# Pressure as a means of setting the volume per atom of In3Ni2Au (Cccm)

The aim here is to find the pressure for which In3Ni2Au (Cccm) has a volume per atom of 18.201 Å³, within 0.050 Å³, using PBEsol calculations in VASP. Runs are limited to 0, 2.5, 5 and 7.5 GPa, and no intermediate settings are available.

Starting at 0 GPa, we obtain 18.574 Å³.
Physically, pressure lowers the volume per atom. As the value so far is too high, the next run was made with 5 GPa, which yields 17.837 Å³.
A linear estimate from the last two results places the target near 2.5 GPa. We therefore run at 2.5 GPa, the closest available setting, and obtain 18.183 Å³.
The result is within the tolerance of the target value, so no further runs are needed.